At what share of Co replaced by Ir does Co3RuSi8 (Cmmm) reach a mean nearest-neighbour distance of 2.442 Å, to within 0.007 Å? To find out, we run PBEsol calculations in VASP at several settings. The settings available for a run are 0, 33.3, 66.7 and 100 %, and nothing in between.

At 33.3 %, the first calculation comes out at 2.322 Å. We are below the target, but one run does not give us a slope. At 66.7 %, the next run gives 2.354 Å. The direction is right and the step was too short. Going on to 100 %, we get 2.442 Å. At 100 % we reach 2.442 Å, so the target is met. In all, three runs were needed.